Take MgZnO2 (P3m1). Which biaxial strain in the (0001) plane gives it an in-plane stress of −1.9 GPa, to within 0.3 GPa? We'll find out by running rigid-ion Morse in LAMMPS. The choices are -2, -1, +1 and +2 %. Those are the only settings we can run.

Let's begin at +2 %. We get 2.0 GPa. The last value was too high. We know more stretching needs more tensile stress. That tells us the side to search. −1 % is next, and it gives −1.7 GPa. That is inside the tolerance. We end the search after two runs.